We now ask at which strain along [100] under uniaxial stress the volume per atom of ScAlN2 (P4/mmm) reaches 9.951 Å³, to within 0.010 Å³, and we answer this with calculations using PBEsol in VASP. In answering this, we are restricted to the settings at which a run can be made, namely -2, -1, 0, +1 and +2 %.

The first run, at -1 %, gives 9.884 Å³. So far the result is too low. Physics tells us that stretching a crystal usually gives it more volume, and following that hint we move to +1 %, where the value comes out at 10.011 Å³.

The straight line through the two most recent runs crosses the target at about +0.1 %. Taking the closest available setting, 0 %, we find 9.948 Å³. This meets the target of 9.951 Å³ within the tolerance, which brings the search to an end.